At which biaxial strain in the (001) plane does the minimum direct gap of Sr2HfSnO6 (I4/m) reach 4.307 eV, within 0.020 eV? Calculations with PBEsol in VASP 6.6.1 answer this. Runs are available only at -3, -2, -1 and 0 %.

The search starts at 0 %, which gives 4.171 eV. Run one, at the end of the available range, fell short of the target. This left settings on a single side only. The next choice was -1 %, with a result of 4.320 eV. This lies within the tolerance of the target, so the search ends.